**Finding the share of F replaced by Cl that gives NaF (rock salt) the wanted lattice parameter a**

For NaF (rock salt), we look for the share of F replaced by Cl at which the lattice parameter a comes to 5.47 Å, allowing 0.05 Å either way. We use PBEsol in VASP for each calculation. One practical point before we go on: calculations can be done only at 0, 25, 50, 75 and 100 %.

The calculation at 100 % comes first and gives 5.60 Å. Here is what we know so far: the first run used the end of the range, and its value is too high. The remaining settings all lie on one side of it. Trying 75 % next, we get 5.44 Å. We have hit the target of 5.47 Å closely enough, so no more runs are needed. In total the search took two runs. Interpolating between the runs, the value would be exactly 5.47 Å at about 79.7 %.